Here we look for a crystal among 13 crystals that contain gallium with a band gap of 3.6 eV, within 0.1 eV, calculating the band gap with mBJ in VASP 6.6.1 candidate by candidate. Before these calculations, all structures had been relaxed with r2SCAN.

The mean atomic mass of each candidate is already known and listed below.

```
candidate,structure,mean atomic mass (u)
Ga3AlAs4,Amm2,67
AlGaIn2P4,P-4m2,56
Al6GaP7,Cm,32
ScGa2In3N6,C2/m,51
Ga5B2N7,R3m,33
Ga4As3P,I-42m,67
Al3GaIn2SbAs5,Cm,73
ScAlGa2In4O12,P1,43
BaHfGa2O6,P4/mmm,55
GaBiO3,I4/mcm,65
Sc6AlGa3N10,Amm2,32
GaAuS2,R-3m,83
Y2GaIn3N6,Cm,56
```

As a guide, earlier results show that crystals that contain gallium with a higher mean atomic mass mostly have a smaller band gap.

1. Starting with GaAuS2, the calculation gives 1.8 eV.
2. That is too low, so the next candidate has a lower mean atomic mass: ScAlGa2In4O12, with 43 u. It gives 3.5 eV.

This crystal is within the tolerance, and the search is complete.